Calculations with PBEsol in VASP are used to identify which of 13 crystals that contain carbon reaches an elastic constant C11 of 563.5 GPa, within 20.0 GPa. The candidates are treated one at a time.

The following table gives the formation energy for every candidate, taken from earlier calculations.

| candidate | structure | formation energy (eV/atom) |
|---|---|---|
| Si2SnC | I-42d | 0.2927 |
| Si7GeC8 | F-43m | −0.1881 |
| Hf3TaC4 | Pm-3m | −0.9653 |
| SiSn3C4 | P-43m | 0.5563 |
| WC | wurtzite | 0.4801 |
| SnC | zinc blende | 0.7508 |
| Zr3TaC4 | Pm-3m | −0.8798 |
| TaW2C3 | P-6m2 | −0.2432 |
| LiTlC | half-Heusler | 0.7637 |
| Cs2PtC2 | P-3m1 | −0.0514 |
| SiC | zinc blende | −0.2719 |
| CdSe3C | R-3c | 0.2688 |
| NaC | I4_1/acd | 0.2925 |

Earlier results for crystals that contain carbon show that those with a higher formation energy mostly have a lower elastic constant C11, and this guides the choice among the candidates.

1. The first candidate is SnC, whose elastic constant C11 comes out as 209.3 GPa.
2. The result falls short of the target, and the search turns to a lower formation energy. The choice is Si7GeC8, at −0.1881 eV/atom, which yields 381.1 GPa.
3. Since the value is too low, the next candidate should have a lower formation energy. Zr3TaC4, with −0.8798 eV/atom, gives 565.2 GPa.

The result identifies this crystal as the one sought, which concludes the search.